Using GPAW with HSE06@PBE, we search for the pressure at which HfSn2Pb3O9 (P4/mmm) reaches a band gap of 3.8 eV, within 0.1 eV. These calculations start from structures that had been relaxed with PBE, not with the method used for the values themselves. Calculations are available only at the following settings: 0, 2.5, 5 and 10 GPa.

A first run at 0 GPa yields 3.1 eV. Since the first run already sat at one end of the range of settings and its value was too low, the remaining candidates all lie on one side of it. Of these, 2.5 GPa comes next, and it gives 3.3 eV. A linear estimate from the last two runs puts the target at about 8.8 GPa. The nearest setting we can use is 10 GPa, and it gives 3.8 eV. With this, the target of 3.8 eV is met within the tolerance, and the search is complete.